Which of 12 crystals of space group R3m has a mean nearest-neighbour distance of 2.59 Å, within 0.03 Å? Candidates are calculated one at a time with PBE in VASP. The mean atomic mass of each candidate is already known and is listed below.

| candidate | mean atomic mass (u) |
|---|---|
| YSc2Al2N5 | 30.28 |
| InB4PN4 | 24.51 |
| InAlN2 | 42.45 |
| Al2Ga3As3P2 | 54.98 |
| LuYBiAs | 136.94 |
| MgCdS2 | 50.21 |
| Ga6InSb4As3 | 88.93 |
| Ga3BSb4 | 88.38 |
| Cd4SeS3 | 78.10 |
| Zn3AlInO6 | 39.45 |
| Ga2In3Sb3As2 | 99.90 |
| MgSn7O8 | 61.45 |

Among crystals of space group R3m, a higher mean atomic mass mostly goes with a larger mean nearest-neighbour distance. This is known from earlier results. We use it to choose the next candidate.

Candidate 1 is MgSn7O8. Its mean nearest-neighbour distance is 2.18 Å. The result is below the target. A higher mean atomic mass is chosen next: Ga2In3Sb3As2, with 99.90 u, which gives 2.69 Å. A linear estimate from the last two results places the target near a mean atomic mass of 92.36 u. The closest remaining candidate is Ga6InSb4As3, at 88.93 u, which gives 2.59 Å. The crystal therefore meets the target. No further candidates were examined.